### Adjustment of the volume per atom of TaNb4N5 (Amm2) by share of N replaced by C

The aim is to determine the share of N replaced by C for which TaNb4N5 (Amm2) attains a volume per atom of 11.51 Å³, within a tolerance of 0.04 Å³. The calculations are carried out in UPET 0.3.1 with PET-MAD-S 1.6. Calculations are available only at the following settings: 0, 40, 60, 80 and 100 %.

Starting at 40 %, the value obtained is 11.14 Å³. This is below the target. Since a single run does not show which direction to take, a second run is made at 80 %. It gives 11.49 Å³. The result is within the tolerance, so no further run is needed. In total, two runs were made.